Selecting among crystals that contain niobium by volume per atom

This section identifies which of 13 crystals that contain niobium reaches a volume per atom of 18.3 Å³ to within 0.6 Å³. Each candidate is calculated in turn with PBE in VASP. The mean atomic mass of each candidate is already known and is listed below.

```
candidate,mean atomic mass (u)
Nb3MoTe2 (P4mm),105.0
NbGaI2 (P-3m1),104.1
TiNb3 (Cu3Au type),81.6
Nb2SiO (P-3m1),57.5
NbAgCl3 (cubic perovskite),61.4
NbIr3 (Cu3Au type),167.4
Li2NbO6 (P-3m1),22.5
Nb2Sn2S (P-3m1),91.1
NaNb3 (P4/mmm),75.4
NbTe2 (C2/m),116.0
NbAgC3 (cubic perovskite),47.4
TaNb2O5 (P4/mmm),55.8
ZrNb2N4 (I-42m),47.6
```

Among crystals that contain niobium, a higher mean atomic mass mostly goes with a larger volume per atom, according to earlier results. The search uses this trend. NbTe2 is calculated first and gives a volume per atom of 27.4 Å³. This is above the target, so a crystal with a lower mean atomic mass is next: TaNb2O5, with 55.8 u. It gives 10.1 Å³. A straight line through the last two results puts the target at a mean atomic mass of about 84.3 u. Of the remaining candidates, TiNb3 comes nearest (81.6 u), and it gives 18.3 Å³. The search is thus complete after three runs, with this crystal as the result.